**Searching crystals that contain antimony for a target minimum direct gap**

Calculations with PBE in SIESTA, performed for one candidate at a time, were used to find which of 13 crystals that contain antimony has a minimum direct gap of 1.51 eV, within 0.06 eV. Structural relaxation had been carried out beforehand with LDA. Each candidate's mean atomic mass, known in advance, appears in the table below.

```
candidate	mean atomic mass (u)
Li3Sb (P6_3/mmc)	35.65
K5AuSbP (P6_3mc)	68.15
B3SbAs2 (Imm2)	50.67
Ba2TaSbO6 (Fm-3m)	67.34
GaAlSb2 (Cm)	85.06
Al4InSbAs4 (Imm2)	64.42
K3Sb (P6_3/mmc)	59.76
AgSbO3 (Fd-3m)	55.53
GaAlSb2 (R3m)	85.06
Al4Sb2AsP (Ama2)	57.17
Al3Ga3Sb5P (P3m1)	77.49
B6Sb5As (P3m1)	62.38
Ga4Sb2AsP (Ama2)	78.54
```

Guided by earlier results for crystals that contain antimony, candidates were chosen on the basis that a higher mean atomic mass mostly goes with a smaller minimum direct gap among them. With K5AuSbP as the first candidate, the minimum direct gap is 0.90 eV. Being too low, the value calls for a lower mean atomic mass. For B3SbAs2, with 50.67 u, the result is 1.50 eV. Accordingly, this is the crystal being sought, found after two runs.